Suppose we want the strain normal to the plane of ScAlO3 (R32) to be 0.563 %, give or take 0.100 %. What biaxial strain in the (11-20) plane is needed? Calculations with MACE-MPA-0+D3(BJ), using MACE 0.3.16, will tell us. We are limited to a fixed set of settings here, namely -1.5, -0.75, +0.75 and +1.5 %, so no other values can be chosen.

A first run at -1.5 % returns 1.110 %. With the value currently too high, we can use the fact that a crystal that is stretched in a plane usually gets thinner across it. This points us to -0.75 %, which gives 0.553 %.

That is close enough to the target of 0.563 %, and we can stop. Interpolating between the runs we have made, exactly 0.563 % corresponds to about -0.763 %.